**Which of the crystals of three elements has the wanted elastic constant C44**

Among 8 crystals of three elements, we search for an elastic constant C44 of 43 GPa, with a tolerance of 3 GPa. The elastic constant C44 is calculated for one candidate after another, with MACE-MPA-0 in MACE.

For each candidate, the volume per atom is already known from earlier calculations. The table shows these values.

```
candidate,structure,volume per atom (Å³)
SrSnPb,P6_3/mmc,34.572
MgSnP,P4/nmm,22.854
KAgO,R3m,20.717
ZrCrN2,P4/mmm,10.734
Co4PdPt5,P4/m,14.220
LaY3P4,I4/mmm,24.039
Sc3AlO6,R3,11.061
Ta2NbN3,P-6m2,10.895
```

For crystals of three elements, earlier results show that the volume per atom and the elastic constant C44 mostly move in opposite ways. So a larger volume per atom points to a lower elastic constant C44. I chose candidates with this in mind.

The search begins with Ta2NbN3. Its elastic constant C44 is 120 GPa. The value is too high, so the next crystal needs a larger volume per atom. We try LaY3P4 (24.039 Å³) and get 45 GPa. That matches the target of 43 GPa within the tolerance. The search ends with this crystal.